Target shear modulus within crystals of space group Cm: candidate search

Among 10 crystals of space group Cm, one with a shear modulus of 32.91 GPa within 2.00 GPa is searched for. Each candidate is calculated in turn with PET-OMat-S using UPET. From previous calculations, the volume per atom is available for each candidate. These values are given below.

| candidate | volume per atom (Å³) |
|---|---|
| GaIn2AsP2 | 25.559 |
| GaIn3Sb4 | 34.882 |
| Ni2SiGe | 12.883 |
| Ga5InAs2P4 | 22.668 |
| Si2GeSn5 | 30.604 |
| Zn2HgPbTe4 | 34.168 |
| Sr3CaLiGaAs4 | 27.345 |
| Mg2ZnHg2Te5 | 34.348 |
| Mn2ZnCd3O6 | 15.232 |
| V2Mo2Si7Ge | 13.468 |

The choice is guided by a trend seen in earlier results for crystals of space group Cm: as the volume per atom rises, the shear modulus mostly falls. A shear modulus of 8.74 GPa is obtained for Zn2HgPbTe4, the first candidate. Too low. A smaller volume per atom is chosen next, that of Sr3CaLiGaAs4 (27.345 Å³), which yields 22.43 GPa. The linear estimate based on the last two results is a volume per atom of 22.122 Å³. Ga5InAs2P4, with 22.668 Å³, is the closest candidate left, and 41.05 GPa is obtained. A linear estimate from the last two results places the target near a volume per atom of 24.713 Å³. The closest remaining candidate, GaIn2AsP2 at 25.559 Å³, yields 32.10 GPa. The crystal sought is thus identified after four runs.